The aim is to find the strain along [0001] under uniaxial stress for which MoSeS (P-3m1) has a minimum optical phonon frequency of 26.1 cm⁻¹, with a tolerance of 0.5 cm⁻¹. Each run is a calculation with PBE+D3(BJ) in VASP. Results can be looked up for the settings 0, +1.5, +3 and +4.5 %, but not for any intermediate setting.

The first run, at 0 %, gives 32.3 cm⁻¹. The first run was made at an extreme setting, and the result was above the target. Only one side of the range is left to try. With +1.5 % the value is 29.0 cm⁻¹. A straight line through the last two runs reaches the target at about +2.8 %. The nearest setting available is +3 %, which gives 25.9 cm⁻¹. The result lies within the tolerance, and no further runs are needed.